Searching among mercury-doped crystals for a crystal with a chosen substitution energy

The question here is which of 8 mercury-doped crystals has a substitution energy of 1.6 eV, within 0.1 eV. The substitution energy is calculated for one candidate at a time with r2SCAN+D3(BJ)-ATM in the unnamed code.

As a starting point, the workflow draws on earlier calculations of the distance to the site's neighbours, listed here for every candidate.

```
candidate  crystal structure                      defect  mean distance to neighbours (Å)
GaCuSe2                I-42d  Hg-doped, cell of 32 atoms                             2.61
ZnMoO4                  P2/c  Hg-doped, cell of 24 atoms                             2.28
TiZnO3                   R-3  Hg-doped, cell of 40 atoms                             2.31
CdSiAs2                I-42d  Hg-doped, cell of 40 atoms                             2.64
CdTe                wurtzite  Hg-doped, cell of 36 atoms                             2.83
SrGa2Au2                Cmme  Hg-doped, cell of 30 atoms                             2.82
Al6InSb7                 R3m  Hg-doped, cell of 56 atoms                             2.76
Zn5Te4Se                 R3m  Hg-doped, cell of 40 atoms                             2.77
```

The choice is guided by earlier results for mercury-doped crystals, where the substitution energy is mostly lower when the distance to the site's neighbours is larger.

1. Starting the search, Hg-doped Al6InSb7 is calculated first and gives 0.9 eV.
2. The result falls short of the target, so the search moves to Hg-doped GaCuSe2, whose distance to the site's neighbours of 2.61 Å is smaller. It gives 1.5 eV.

This crystal is therefore the one the search was looking for, and the search ends after two runs.